This search looked for the pressure that gave Mo4SeS7 (P3m1) a band gap of 0.462 eV, within 0.010 eV. The band gap was calculated with optB88-vdW, using CP2K 2026.2. All crystals had first been relaxed with PBE+D3(BJ), and these structures were then used for the calculations. We were able to run the calculations at 0, 1, 2, 3 and 4 GPa and at no other settings.

A first run was made at 0 GPa. It gave 0.592 eV. The value from the first run was too high, and that run had been made at one end of the range of settings. This left only settings on one side, and of these 1 GPa was run next, giving 0.522 eV. A linear estimate from the last two runs put the target at about 1.9 GPa. The closest setting available was 2 GPa, and the run there gave 0.465 eV. This met the target: at 2 GPa, the value was 0.465 eV, after three runs in total.